Target: a formation energy of −1.676 eV/atom, within 0.070 eV/atom. The candidates are 11 crystals of four elements. We run PBE calculations in Quantum ESPRESSO, one crystal after another.

We already have mean nearest-neighbour distances for all candidates from earlier calculations. They are listed below.

| candidate | structure | mean nearest-neighbour distance (Å) |
|---|---|---|
| SnPbB2O6 | R-3 | 1.57 |
| ZnGeAsN | P3m1 | 2.14 |
| TaNbCN | P3m1 | 2.24 |
| ScTaPb2S6 | Pmna | 2.54 |
| NbMo2CN2 | P-6m2 | 2.20 |
| TiTaAlC | R3m | 2.32 |
| Pd4Pt2SiGe2 | Pm | 2.50 |
| Ga3InAs3P | Pmm2 | 2.46 |
| CdHgSbCl | P3m1 | 2.74 |
| Sr2LaFeO6 | R-3 | 2.07 |
| Li4CoCuO4 | P2/m | 1.94 |

The choice is guided by earlier results for crystals of four elements. They show that a larger mean nearest-neighbour distance mostly comes with a higher formation energy.

1. We start with Ga3InAs3P. The result is −0.320 eV/atom.
2. Since the value is too high, we look for a smaller mean nearest-neighbour distance. Li4CoCuO4 has 1.94 Å. It gives −1.374 eV/atom.
3. The result is above the target. The next candidate should have a smaller mean nearest-neighbour distance. We take SnPbB2O6, whose mean nearest-neighbour distance is 1.57 Å, and get −1.944 eV/atom.

The mean nearest-neighbour distance range left open by the search is 1.57 Å to 1.94 Å. This range follows from the results so far and the rule used to pick candidates. There are no untried candidates inside it. The search therefore ends here, after three runs. Of the crystals tried, SnPbB2O6 came closest with −1.944 eV/atom.